Among 14 crystals of space group P2 that contain oxygen, the task is to find one with a formation energy of −3.3385 eV/atom, within 0.0600 eV/atom. Candidates were run with r2SCAN in VASP 6.6.1, one by one. The table lists the mean nearest-neighbour distance of the candidates, as obtained in earlier calculations.

```
candidate   mean nearest-neighbour distance (Å)
NbSiO4                                   1.6877
LuScTaNbO8                               1.9580
TiSiO4                                   1.6849
ScTa2AlO8                                1.9284
LuYTaNbO8                                1.9705
SiGeSnO6                                 1.6857
Lu2TaNbO8                                1.9668
SnSiO4                                   1.7125
ZrHfNb2O8                                2.0025
ZrHfSn2O8                                2.0345
Ge3SnO8                                  1.8873
HfTi2SnO8                                1.9528
ZrHf2TiO8                                2.0056
HfTiSi2O8                                1.8083
```

Among crystals of space group P2 that contain oxygen, a larger mean nearest-neighbour distance has mostly gone with a lower formation energy in earlier results, and the search uses this.

The first candidate is SnSiO4, whose formation energy comes out at −2.2351 eV/atom.

The result lies above the target. We therefore moved to a larger mean nearest-neighbour distance and tried LuScTaNbO8 (1.9580 Å), which gives −3.4752 eV/atom.

Drawing a straight line through the two most recent results gives a mean nearest-neighbour distance of roughly 1.9309 Å. Among those left, ScTa2AlO8 (1.9284 Å) is nearest, and its result is −3.3524 eV/atom.

That matches the target of −3.3385 eV/atom, and the search ends with this crystal.